# Searching point defects in crystals that contain oxygen for a wanted defect formation energy

Here we have 10 point defects in crystals that contain oxygen, and we want the one whose defect formation energy is 4.797 eV, give or take 0.400 eV. The defect formation energy of each candidate gets calculated with PET-OMat-S in UPET, one after the other.

From earlier calculations we already know the outward shift of the neighbours of each candidate:

| candidate | crystal structure | defect | mean outward shift of neighbours (Å) |
|---|---|---|---|
| Mg4SiSnO8 | P2/m | Si-on-Mg antisite (6-fold site), cell of 28 atoms | 0.057 |
| InGaZnO4 | R3m | In vacancy, cell of 27 atoms | 0.237 |
| Cu5Ag3O4 | P2/m | Cu vacancy (8-fold site), cell of 23 atoms | -0.022 |
| ScAl2InO6 | R3 | In vacancy, cell of 39 atoms | 0.136 |
| GaInCu2O4 | P-3m1 | Cu vacancy, cell of 31 atoms | 0.072 |
| LaYNb2O8 | C2 | La-on-Nb antisite (site 2 of 2), cell of 24 atoms | 0.399 |
| HfGeO4 | I4_1/a | Ge vacancy, cell of 23 atoms | 0.158 |
| Mg3B2O6 | Pnnm | Mg vacancy (site 1 of 2), cell of 43 atoms | 0.150 |
| AlGaO3 | R3m | Ga vacancy (6-fold site), cell of 39 atoms | 0.206 |
| Li2TaNbO6 | R3 | Ta vacancy, cell of 39 atoms | 0.278 |

Here is what guides the choice: among point defects in crystals that contain oxygen, a larger outward shift of the neighbours mostly goes with a higher defect formation energy, going by earlier results.

The search opens with the Ta vacancy in Li2TaNbO6, with a defect formation energy of 17.288 eV. The result exceeds the target, and the search turns to a smaller outward shift of the neighbours. The choice is the Si-on-Mg antisite in Mg4SiSnO8, at 0.057 Å, which yields 4.910 eV. Finally, the Si-on-Mg antisite in Mg4SiSnO8 comes out at 4.910 eV, close enough to 4.797 eV, and we stop after two runs.